Exercise: at which strain along [001] under uniaxial stress does the volume per atom of Nb2V2CN3 (Imm2) reach 9.965 Å³, within 0.020 Å³? We answer this with calculations using r2SCAN in the unnamed code. The allowed settings are -3, -1.5, 0, +1.5 and +3 %. We cannot run a calculation at any other setting.

The first run is at 0 %. It gives 9.889 Å³. We have a value that is too low. It is known that stretching a crystal usually gives it more volume. This points to +3 % as the next setting. That run gives 10.057 Å³. A straight line through the last two runs reaches the target at about +1.4 %. The nearest setting available is +1.5 %. It gives 9.971 Å³. This value is close enough to the target of 9.965 Å³. The search stops here.